The band gap of Zr4GeO10 (I4/mmm) should come to 0.19 eV, within 0.01 eV. The question is which pressure achieves this, and PBEsol calculations in VASP 6.6.1 settle it. Runs were possible at a fixed set of values, namely 0, 4, 8, 12 and 16 GPa.

At 8 GPa, the first calculation yields 0.31 eV. The result lies above the target. A second run, at 16 GPa, is needed to find the direction. It yields 0.42 eV. By a linear estimate, the target lies near −0.7 GPa. The next run uses the closest setting, 0 GPa. It returns 0.19 eV. This result is close enough to the target of 0.19 eV. The search is over after three runs.